The pressure is sought at which the volume per atom of MgSiO3 (Cm) comes to 9.317 Å³, to within 0.060 Å³. Runs use r2SCAN with VASP 6.6.1. The entries for this crystal cover 0, 2.5, 5 and 10 GPa and no other settings.

The first run, at 0 GPa, gives 10.142 Å³. So far the value is too high. It is known that pressure lowers the volume per atom. Accordingly 5 GPa is tried next and yields 9.424 Å³. Right direction, not far enough: the next run is at 10 GPa, giving 9.143 Å³. Settings 5 GPa and 10 GPa are adjacent and their results enclose the target of 9.317 Å³. Neither lies within the tolerance, so the search ends without a match. The nearest result is 9.424 Å³, from 5 GPa. Interpolating linearly gives about 6.9 GPa.